We want to find the shear strain between [110] and [001] at which the mean nearest-neighbour distance of ZnS (zinc blende) reaches 2.3347 Å, within 0.0010 Å. To answer this, we run calculations with HSE06 in the unnamed plane-wave code. For this question, the available settings are 0, +2.25, +4.5 and +6.75 %, and we cannot compute any values in between.

The search starts at 0 %, where the result is 2.3491 Å.

I start at one end of the range, and the result is too high. This leaves settings on one side only. With +4.5 %, the value becomes 2.3348 Å.

The result falls within the tolerance, so no further run is needed.